## Screening sheets that contain hafnium by work function

Search across 10 sheets that contain hafnium. Target work function: 4.98 eV ± 0.04 eV. Each candidate is run with PBE+D3(BJ) in VASP. Earlier calculations supply mean nearest-neighbour distance for all candidates, listed below.

\begin{tabular}{lrr}
\hline
candidate & form & mean nearest-neighbour distance (Å) \\
\hline
Hf2TaSe4S2 & 2 layers & 2.5697 \\
HfTiSe4 & 3 layers & 2.5827 \\
HfVTe4 & single layer & 2.7677 \\
ZrHfTaSe6 & 2 layers & 2.6229 \\
HfMoS4 & single layer & 2.4481 \\
Hf2Te2SeS & single layer & 2.6701 \\
Hf3TaSe7S & 2 layers & 2.5852 \\
HfVS4 & single layer & 2.4181 \\
HfTeS & turned 180°, S over Hf & 2.6615 \\
HfTiSe2S2 & single layer & 2.4963 \\
\hline
\end{tabular}

Earlier results for sheets that contain hafnium show that a larger mean nearest-neighbour distance mostly comes with a smaller work function. This guides the choice of candidate. Starting point Hf2Te2SeS, result 4.82 eV. Result too low. Next candidate ZrHfTaSe6, mean nearest-neighbour distance 2.6229 Å, smaller than before. Result 5.00 eV. This crystal meets the target within tolerance. The search stops here.